Which of 12 crystals that contain nitrogen has a shear modulus of 44.76 GPa, within 5.00 GPa? Candidates are calculated one after another with PET-OMat-S in UPET.

Earlier calculations give the volume per atom of each candidate, as listed below.

\begin{tabular}{lrr}
\hline
candidate & structure & volume per atom (Å³) \\
\hline
Al5GaAs3N3 & P3m1 & 16.311 \\
Al3As3N8 & Pm & 12.080 \\
Hf3V5N8 & Pmm2 & 9.786 \\
Y3Sc2AlN6 & P2/m & 12.691 \\
Ga7As2P3N2 & Imm2 & 18.657 \\
Ta5MoN6 & P-6m2 & 10.829 \\
Hf4TiCrC2N4 & Amm2 & 11.320 \\
Hf2Nb3N5 & P-6m2 & 11.416 \\
TaMoN2 & P4/mmm & 10.523 \\
Ca3LiMgB3N6 & R-3m & 12.255 \\
B2PN & R3m & 8.802 \\
Y3Sc3GaN7 & R3m & 12.626 \\
\hline
\end{tabular}

Among crystals that contain nitrogen, a larger volume per atom has mostly gone with a lower shear modulus in earlier results, and the search uses this to choose. A first calculation, for Y3Sc3GaN7, yields 92.48 GPa. Since the result exceeds the target, Y3Sc2AlN6 follows, its volume per atom being larger at 12.691 Å³. The result is 106.69 GPa. The result for Y3Sc2AlN6 moved away from the target, against the rule of thumb, so the volume per atom is not all that counts. With the result too high, Al5GaAs3N3 is chosen for its larger volume per atom of 16.311 Å³. It returns 45.12 GPa. That value meets the target of 44.76 GPa, so this crystal is the one looked for.